The question is what biaxial strain in the (0001) plane brings the mean nearest-neighbour distance of WMoTe2Se2 (P-6m2) to 2.6382 Å, give or take 0.0010 Å. It is settled by PBE+D3(BJ) calculations in GPAW. No setting other than -1.2, 0, +1.2 and +2.4 % can be run.

The search begins at 0 %, which gives 2.6232 Å. +2.4 % is tried next because the value so far is too low and stretching a crystal usually moves its atoms apart. The result is 2.6385 Å. This is close enough: 2.6385 Å at +2.4 %. Two runs were needed. Between the runs, an interpolation puts exactly 2.6382 Å at about +2.35 %.